**Matching a desired density among crystals that contain antimony**

Calculations with PBE+D3(BJ) in VASP, one candidate at a time, are used to find which of 8 crystals that contain antimony has a density of 5.716 g/cm³, allowing 0.030 g/cm³. The following table gives the known mean atomic mass for every candidate.

```
candidate      structure  mean atomic mass (u)
In3Sb3Te2SeS6         Cm                  82.4
BiSb5Se6            P3m1                 107.6
Sb2O5               Cmcm                  46.2
Sb4As3I3            C2/m                 109.3
LiGaSb2Se5          P3m1                  79.4
Al4SbAs2P           Amm2                  51.3
ScSbTeSe2            R3m                  90.5
Sb4Te2Se3S            Pm                 101.1
```

For crystals that contain antimony, previous calculations show that those with a higher mean atomic mass usually also have a higher density, and the search makes use of this trend. To start with, Sb4As3I3 is calculated and gives 6.124 g/cm³. Since the value is above the target, the search moves to a crystal with a lower mean atomic mass, namely Sb4Te2Se3S (101.1 u), which gives 6.128 g/cm³. Sb4Te2Se3S breaks the rule of thumb by moving away from the target, so more than the mean atomic mass must be at work. The search continues nonetheless. Since the value is above the target, the search moves to a crystal with a lower mean atomic mass, namely ScSbTeSe2 (90.5 u), which gives 5.728 g/cm³. That falls inside the tolerance, so this is the crystal the search set out to find.